The electron affinity of films with (010) faces: a search for a set value

Which of 11 films with (010) faces has an electron affinity of 1.79 eV, within 0.10 eV? We calculate the electron affinity for one candidate at a time, with PBEsol in VASP. The table shows the band gap for each candidate. These values come from earlier calculations.

\begin{tabular}{lrrr}
\hline
candidate & crystal structure & film & band gap (eV) \\
\hline
ZnCd3Ge4N8(010) & – & 14 Å, Zn at the surface & 1.057 \\
KClO3(010) & – & 11 Å, O at the surface & 5.150 \\
Li2TiO3(010) & Immm & 7.9 Å & 3.133 \\
Al5InAs6(010) & Cm & 6.1 Å & 0.269 \\
PbSnS2(010) & Amm2 & 6.1 Å & 0.677 \\
AlGaB2N4(010) & Cm & 4.2 Å & 1.455 \\
MgZnCd2S4(010) & Cm & 4.0 Å & 2.783 \\
BaSrI2F2(010) & P2\_1/m & 4.6 Å & 4.454 \\
Na2PbO2(010) & P2\_12\_12\_1 & 13.5 Å & 2.150 \\
Al2BAs3(010) & – & 11 Å, As at the surface & 0.507 \\
Ge2SnN4(010) & P2\_1/m & 8.0 Å & 0.262 \\
\hline
\end{tabular}

The band gap helps us here. In earlier results for films with (010) faces, crystals with a larger band gap mostly had a smaller electron affinity. We begin with Li2TiO3(010) and obtain 2.93 eV. This is too high. So we pick a crystal with a larger band gap: BaSrI2F2(010), with 4.454 eV. It gives 1.87 eV. This crystal meets the target of 1.79 eV. The search ends after two runs.